This part of the data set records a search for the biaxial strain in the (001) plane that brings the density of SrCaCu2O4 (I4/mmm) to 4.985 g/cm³, to within 0.008 g/cm³, using calculations with PBE in CP2K. Because runs are possible only at -1, -0.5, 0, +0.5 and +1 %, any setting outside this list lies beyond what the data set can address.

A first calculation at +1 % returns 4.967 g/cm³.

The value so far was too low, and since stretching a crystal usually lowers its density, the search moved to +0.5 %, which gave 5.007 g/cm³.

No available setting gives a result within the tolerance of the target. The two neighbouring settings +0.5 % and +1 % bracket 4.985 g/cm³, and the closer of them, +1 %, gives 4.967 g/cm³. A straight line between their results would reach the target at about +0.77 %.